The question was at which biaxial strain in the (001) plane the density of Sb2O3 (Fd-3m) came to 5.55 g/cm³, within 0.01 g/cm³. This was answered by MACE-MPA-0+D3(BJ) calculations in MACE. Settings available for the runs: -0.5, 0, +0.5 and +1 %. Nothing in between could be run.

Started at 0 %. Result: 5.51 g/cm³. Since the value was too low and stretching a crystal usually lowers its density, the setting was moved to -0.5 %. That run gave 5.55 g/cm³. The search ended here, since the result was inside the tolerance. Total: two runs.